Using PBEsol in VASP 6.6.1, we search for the biaxial strain in the (010) plane at which the mean nearest-neighbour distance of TiNbV2Si4 (Pmmm) lies within 0.0050 Å of 2.4493 Å. The setting cannot be varied freely here, because results can be obtained at -2, -1, 0, +1 and +2 % and at no other values.

Our first run is made at 0 %, and it gives 2.4943 Å. So far the value is too high. Since stretching a crystal usually moves its atoms apart, the next setting should lie on the side that corrects this, and we therefore try -1 %, which gives 2.4706 Å.

If the last two results are joined by a straight line, the target falls at about -1.9 %. We calculate at -2 %, the available setting nearest to it, and get 2.4466 Å. That is close enough to 2.4493 Å to meet the tolerance, and the search is therefore finished.